Using UPET with PET-OMAD-S, the bulk modulus is calculated for candidates from 10 crystals that contain gallium, one at a time, until one reaches 66 GPa within 3 GPa.

Earlier calculations give the following values of volume per atom for the candidates.

| candidate | structure | volume per atom (Å³) |
|---|---|---|
| Ga2SbAs | P3m1 | 25.56 |
| GaInAs2N4 | P3m1 | 13.66 |
| GaIn2As2P | P3m1 | 25.45 |
| GaInAsP | Pmm2 | 24.00 |
| Al2GaSbAs2 | I-4m2 | 24.84 |
| Al2GaAs3 | Cmc2_1 | 22.86 |
| Ga6InSb7 | R3m | 29.37 |
| GaInSb2 | R-3m | 25.22 |
| AlGaBiAs | P3m1 | 27.05 |
| GaBP2 | P-4m2 | 15.41 |

Among crystals that contain gallium, a larger volume per atom has mostly gone with a lower bulk modulus in earlier results. This trend is used to choose which candidate to try.

1. The first candidate is GaInSb2, whose bulk modulus comes out at 55 GPa.
2. This is too low, so a crystal with a smaller volume per atom comes next: Al2GaAs3, whose volume per atom is 22.86 Å³. It gives 69 GPa.

This meets the target of 66 GPa to within tolerance, and the search among the crystals ends.